We look among 8 crystals that contain aluminium for one with a minimum direct gap of 1.09 eV, within 0.10 eV. The minimum direct gap is calculated with rVV10 in the unnamed code, one candidate after another. We begin from the formation energy of the candidates, taken from earlier calculations and given in the table that follows.

```
candidate    structure  formation energy (eV/atom)
AlGaS2Br2         Pmm2                       −1.02
AlGeTe3          P-31m                       −0.21
AlSiTe3          P-31m                       −0.22
CaAlSiH           P3m1                       −0.42
AlN           wurtzite                       −1.53
AlN        zinc blende                       −1.51
AlSnTe3          P-31m                       −0.19
Zn2Al2Se5        P-3m1                       −0.65
```

Earlier results for crystals that contain aluminium show that those with a higher formation energy mostly have a smaller minimum direct gap. We use this to guide the choice among the candidates.

Our first calculation is for AlGaS2Br2, and the result is 1.42 eV. The result lies above the target, and we therefore turn to a crystal with a higher formation energy: CaAlSiH, whose formation energy is −0.42 eV/atom. It gives 1.26 eV. This is too high, so the next candidate should have a higher formation energy. We take AlSiTe3, with a formation energy of −0.22 eV/atom, and obtain 1.08 eV. This value lies within the tolerance of the target, so this crystal is the one we were looking for.